# Which of the crystals of space group R3m has the wanted density

There are 12 crystals of space group R3m to choose from. The aim is a density of 6.252 g/cm³, within 0.100 g/cm³. Candidates are calculated one after the other with PBE+D3(BJ) in VASP 6.6.1. We know the mean atomic mass of each candidate in advance. The table shows these values.

| candidate | mean atomic mass (u) |
|---|---|
| Mg2PbBr6 | 82 |
| LiPNF | 18 |
| Sb2Te2S | 106 |
| LiInNCl | 43 |
| GaInTeSe | 98 |
| LuAuH2F2 | 69 |
| NiIBr | 88 |
| Hf2BrN2Cl | 83 |
| HgPCl | 89 |
| Ga4Se3S | 68 |
| ScSb3Te6 | 118 |
| MgSnAs2 | 73 |

Within crystals of space group R3m, crystals with a higher mean atomic mass mostly show a higher density. This comes from earlier results. It guides which candidate we try.

First, HgPCl is calculated. Its density is 5.414 g/cm³. This result is too low. A crystal with a higher mean atomic mass is tried next. That is Sb2Te2S, with a mean atomic mass of 106 u. It gives 6.198 g/cm³. The result lies within the tolerance. So this is the crystal sought.